# Finding the pressure that gives Li2Te (antifluorite) a chosen lattice parameter a

This example asks at which pressure the lattice parameter a of Li2Te (antifluorite) equals 6.4440 Å, to within 0.0100 Å. We answer it by calculations in Quantum ESPRESSO with PBEsol. Calculations are available only at the following settings: 0, 1.5, 3 and 4.5 GPa.

A first run at 3 GPa yields 6.2530 Å. The value so far is too low. Since pressure usually shortens the lattice parameters, the next setting should lie on the side this indicates, so we try 0 GPa. It gives 6.4459 Å.

At 0 GPa we obtain 6.4459 Å, which meets the target. In total the search needed two runs. An interpolation between the runs places a value of exactly 6.4440 Å at roughly 0.03 GPa.